## Finding the biaxial strain in the plane normal to [001] that gives PbSe (rock salt) the wanted volume per atom

Task: find the biaxial strain in the plane normal to [001] at which the volume per atom of PbSe (rock salt) reaches 28.50 Å³, within 0.10 Å³. We answer this with PBE calculations in the unnamed plane-wave code. Pick the setting from this list: -3, 0, +0.5, +2 and +2.5 %. Other values cannot be run.

We start at +2 %. The result is 31.13 Å³.

So far the result is too high. We use a known fact here: stretching a crystal usually gives it more volume. This points to 0 %, which gives 30.05 Å³.

We draw a straight line through the last two results. It meets the target at about -2.87 %. We run at -3 %, the closest setting we have, and get 28.46 Å³.

We are close enough to 28.50 Å³ now, so we stop. In total we made three runs.